We want to find the biaxial strain in the (100) plane that brings the minimum direct gap of ZnCdSeS (Pmm2) to 1.300 eV, give or take 0.010 eV, using r2SCAN in the unnamed plane-wave code. Runs can be done at 0, +0.75, +1.5 and +2.25 %, but not at any setting in between or beyond.

At 0 %, the first result is 1.462 eV. Starting at one end of the range gave a value above what we want. From here the search can only go one way, so we try +1.5 %. The result is 1.297 eV. That is close enough to the target of 1.300 eV, so the search ends after two runs.